**A target mean nearest-neighbour distance among crystals that contain thallium**

Question: which of 15 crystals that contain thallium has a mean nearest-neighbour distance of 2.4485 Å, within 0.0400 Å? The mean nearest-neighbour distance is calculated with AM05 in SIESTA, one candidate at a time. For all candidates, the mean atomic mass is already available:

```
candidate           mean atomic mass (u)
CaTl2Sn (P4/mmm)                     142
ScTlSe2 (R-3m)                       102
SrTl2PbI6 (C2/m)                     146
TiTlPSe5 (C2/m)                       85
Li2TlCuO2 (I4mm)                      52
TiTlAsSe5 (P-1)                       90
LiTl (Fd-3m)                         106
TlBiTeSe (C2/m)                      155
TlPbI3 (Cmcm)                        158
YTlAu2 (Heusler)                     172
Ti2Tl2AsPSe10 (Cm)                    88
YTlSe2 (R-3m)                        113
SrTl (CsCl type)                     146
KCr2TlF6 (Fm-3m)                      46
TlCu2Br3 (Cmcm)                       95
```

In earlier results for crystals that contain thallium, mean atomic masses and mean nearest-neighbour distances mostly rise together. A higher mean atomic mass thus suggests a larger mean nearest-neighbour distance.

The search starts with YTlSe2, which gives 2.9698 Å. The result is above the target. A lower mean atomic mass is needed, so Li2TlCuO2 (52 u) comes next and gives 2.0488 Å. A straight line through the last two results puts the target at a mean atomic mass of about 78 u. Of those left, TiTlPSe5 (85 u) is nearest and gives 2.4109 Å. This is the crystal sought, and the search stops here after three runs.